Finding the biaxial strain in the (001) plane that gives Si7SnC8 (Cm) a chosen minimum direct gap

Using PBEsol in GPAW, we look for the biaxial strain in the (001) plane that brings the minimum direct gap of Si7SnC8 (Cm) to 1.15 eV, within 0.01 eV. Runs are available at -1, -0.5, 0, +0.5 and +1 % and at no other setting, so the answer must be one of these.

At 0 %, our first run yields 1.21 eV. The result is above the target. To find the direction, we run at -0.5 % as well, and obtain 1.15 eV. The result matches 1.15 eV within the tolerance, which ends the search.